There are 10 crystals that contain phosphorus to choose from, and the one wanted has an elastic constant C44 of 44.15 GPa, to within 1.00 GPa. Its elastic constant C44 is found by calculations with PET-OMat-S in UPET, done for one candidate after another. For each candidate, the volume per atom has been calculated before, and the values are given in the table below.

```json
[
  {"candidate": "AlInAsP (P3m1)", "volume per atom (Å³)": 24.92},
  {"candidate": "Ag2PSe (R-3m)", "volume per atom (Å³)": 19.32},
  {"candidate": "Ni2AsP (P-6m2)", "volume per atom (Å³)": 13.43},
  {"candidate": "V2PSe (P-6m2)", "volume per atom (Å³)": 14.55},
  {"candidate": "In3Sb2P (P3m1)", "volume per atom (Å³)": 33.09},
  {"candidate": "Al3In2P5 (R3m)", "volume per atom (Å³)": 22.95},
  {"candidate": "TiTa3P4 (Pm-3m)", "volume per atom (Å³)": 16.03},
  {"candidate": "Al3Sb2P (I-4m2)", "volume per atom (Å³)": 26.78},
  {"candidate": "Ga5SbAs2P2 (I-4m2)", "volume per atom (Å³)": 23.73},
  {"candidate": "LaEuP2O8 (I-4m2)", "volume per atom (Å³)": 13.72}
]
```

For crystals that contain phosphorus, previous calculations suggest that a larger volume per atom usually goes together with a smaller value of the elastic constant C44. The search made use of this trend. The search starts with TiTa3P4, which gives 42.28 GPa. This is too low, so the next candidate has a smaller volume per atom: LaEuP2O8, with 13.72 Å³. It gives 44.27 GPa. This is within the tolerance of the target, so this crystal is the one that was looked for.